We determine the strain along [11-20] under uniaxial stress at which NbN (WC type) has a volume per atom of 10.558 Å³. The tolerance is 0.009 Å³. Calculations use AM05 as implemented in SIESTA. Calculations are available only at -3, -2, -1 and 0 %.

We start at 0 %. This gives 10.673 Å³. The result to date is too high. The next step follows from the fact that stretching a crystal usually gives it more volume. Setting -1 % gives 10.614 Å³. A linear estimate from the last two runs points to about -1.9 %. We run the closest available setting, -2 %. This yields 10.555 Å³. This agrees with the target within the tolerance, and the search ends.

The following table records each run in the sequence in which it was carried out.

| strain (%) | volume per atom (Å³) |
|---|---|
| 0 | 10.673 |
| -1 | 10.614 |
| -2 | 10.555 |